Density of states near the Fermi level as a selection criterion for crystals that contain silicon

Problem: from 11 crystals that contain silicon, find a crystal with a density of states near the Fermi level of 0.202 states/eV per atom (tolerance 0.008 states/eV per atom). The density of states near the Fermi level is computed with LDA in Quantum ESPRESSO for one candidate at a time. All calculations used structures previously relaxed with rev-vdW-DF2. The search is guided by the mean atomic mass, which is known for all candidates:

| candidate | mean atomic mass (u) |
|---|---|
| SiC (R-3m) | 20 |
| Si3Sn2Pb2C3 (R3m) | 77 |
| Si4GeC3 (R3m) | 28 |
| Ta2Si3Sn2C3 (R3m) | 72 |
| Si3Ge2C5 (R3m) | 29 |
| SiSnPbC (P3m1) | 92 |
| Si3Ge2PbC2 (P3m1) | 58 |
| Si5SnC4 (R3m) | 31 |
| Hf2Si3C5 (R3m) | 50 |
| Si4GeC3 (Pmm2) | 28 |
| Si3C2 (Imm2) | 22 |

For crystals that contain silicon, earlier results indicate that a higher mean atomic mass mostly goes with a higher density of states near the Fermi level. The search uses this relation.

The first candidate is Si4GeC3 (Pmm2). Its density of states near the Fermi level comes out as 0.115 states/eV per atom. The value is too low. Moving to a higher mean atomic mass, we calculate Hf2Si3C5, whose mean atomic mass is 50 u, and obtain 0.275 states/eV per atom. Since the value exceeds the target, we turn to a crystal with a lower mean atomic mass, Si5SnC4 (31 u). Its result is 0.202 states/eV per atom. This matches the target of 0.202 states/eV per atom within the tolerance. The crystal sought has been found.